### Search over share of Li replaced by Na for the wanted band gap of LiCl (rock salt)

The question for LiCl (rock salt) is at which share of Li replaced by Na its band gap reaches 6.676 eV, within 0.040 eV. We are answering it with HSE06 calculations in VASP. For the geometry, we relied on structures relaxed earlier with PBEsol. For now, the set of settings we can run is limited to 0, 25, 50, 75 and 100 %.

We started at 0 % and got 7.985 eV. A value that is too high from the very end of the range narrows things down to one side. Our next run therefore used 25 %, and it returned 7.409 eV. A linear estimate from the last two runs points to about 57 %. The nearest available setting is 50 %, and it gives 7.029 eV. From the last two points, a straight line hits the target at roughly 73 %. The closest setting on offer is 75 %, with a result of 6.765 eV. We are heading the right way and need to go further, so the next run is at 100 %. It comes out at 6.574 eV. Settings 75 % and 100 % are neighbours, and the target of 6.676 eV lies between their results, but neither result is within the tolerance. The closest is 75 %, with 6.765 eV. A straight line between the two results reaches 6.676 eV at about 87 %.